The task is to find, among 12 crystals that contain magnesium, one with a maximum zone-centre phonon frequency without LO shift of 845.64 cm⁻¹, to within 20.00 cm⁻¹. Each candidate is calculated separately with PBE in VASP 6.6.1. The table below lists the mean nearest-neighbour distance of each candidate, taken from earlier calculations.

```
candidate,structure,mean nearest-neighbour distance (Å)
MgZn2CdS4,Pm,2.39
Y2MgS4,P-6m2,2.53
MgSiN2,I-42d,1.85
MgS,rock salt,2.61
MgGeO3,C2/m,1.87
Li2Mg2Pb2O5,P-3m1,2.23
MgZnCdO3,Imm2,2.04
SrMgHfTiO6,Pmmm,2.14
MgMnO2,R-3m,2.16
Mg2ZrO4,spinel,2.03
MgCd2HgSe4,Amm2,2.65
MgHfO3,R3c,2.04
```

For crystals that contain magnesium, previous results suggest a simple guide: where the mean nearest-neighbour distance is larger, the maximum zone-centre phonon frequency without LO shift is mostly lower. The candidates are picked with this in mind. We begin with Mg2ZrO4. Its maximum zone-centre phonon frequency without LO shift comes out as 742.25 cm⁻¹. The value is too low. A smaller mean nearest-neighbour distance should help, so MgGeO3 (1.87 Å) is next. Its result is 800.20 cm⁻¹. That is too low, so the next candidate has a smaller mean nearest-neighbour distance: MgSiN2, with 1.85 Å. It gives 850.50 cm⁻¹. The search ends with this crystal, after three runs.